At which pressure does the change in volume per atom of GaCo (CsCl type) reach -4.3 %, within 0.3 %? Calculations with r2SCAN in GPAW 26.7.0 answer this. Sampling is restricted to 5, 10, 15 and 20 GPa, with nothing in between.

Starting at 20 GPa yields -7.7 %. With the first run at a limit of the range and its value too low, the remaining choices all lie on one side. The run at 10 GPa yields -4.3 %. The target of -4.3 % is met within the tolerance, and the search is complete after two runs.